# The biaxial strain in the (0001) plane at which LiAlO2 (R-3m) reaches a chosen mean nearest-neighbour distance

The task was to determine the biaxial strain in the (0001) plane that brings the mean nearest-neighbour distance of LiAlO2 (R-3m) to 1.973 Å within 0.001 Å. I used MACE-MPA-0 in MACE for this. The calculations can only be carried out at -0.75, 0, +0.75 and +1.5 %, so the answer is limited to these settings.

The first run, at 0 %, gave 1.981 Å. It is known that stretching a crystal usually moves its atoms apart. As the value was too high, the next run used -0.75 %, and the result was 1.973 Å. As this is within the tolerance, no further runs were needed. The search took two runs in total.